# Target volume per atom of Cu2ZnSnSe4 (I-42m) and the biaxial strain in the (001) plane that yields it

For Cu2ZnSnSe4 (I-42m), we vary the biaxial strain in the (001) plane until the volume per atom matches 22.648 Å³ within 0.030 Å³. All runs use PET-OMat-S+D3(BJ) in UPET. The available settings are limited to -1.2, 0, +1.2 and +2.4 %.

The first run, at +1.2 %, gives 23.027 Å³. We know that stretching a crystal usually gives it more volume. As the present value is too high, the search continues with 0 % and obtains 22.858 Å³. A linear estimate from the last two runs places the target near −1.5 %. We run the closest available setting, −1.2 %, and obtain 22.665 Å³. The search therefore ends after three runs, since the result falls within the tolerance.

The following table collects every run from this section, in the order of execution.

| strain (%) | volume per atom (Å³) |
|---|---|
| 1.2 | 23.027 |
| 0 | 22.858 |
| −1.2 | 22.665 |